### Tuning the density of states near the Fermi level of CoSi2 (fluorite) by share of Si replaced by Ge

Here the share of Si replaced by Ge is varied until the calculated density of states near the Fermi level of CoSi2 (fluorite) lies within 0.003 states/eV per atom of 0.475 states/eV per atom. All runs use PBEsol in VASP 6.6.1. Runs are possible only at the following settings: 0, 25, 50, 75 and 100 %.

The first run, at 0 %, gives 0.324 states/eV per atom. With the starting setting at the edge of what is available and its result below the target, the search can only proceed in one direction. It moves to 50 %, where the calculation returns 0.420 states/eV per atom. Drawing a straight line through the two most recent results puts the target near 79 %, so the next run uses the closest available setting, 75 %, and obtains 0.469 states/eV per atom. Continuing in the same direction, which proved correct but insufficient, the run at 100 % yields 0.483 states/eV per atom. Between 75 % and 100 %, two neighbouring settings, the result crosses the target of 0.475 states/eV per atom, although neither run lands within the tolerance. The workflow reports 75 % as the closest, with 0.469 states/eV per atom, and notes that interpolating linearly between the two results gives about 86 %.

For reference, the runs described so far are listed below in the order in which they were performed.

| share replaced (%) | DOS within 0.4 eV of the Fermi level (states/eV per atom) |
|---|---|
| 0 | 0.324 |
| 50 | 0.420 |
| 75 | 0.469 |
| 100 | 0.483 |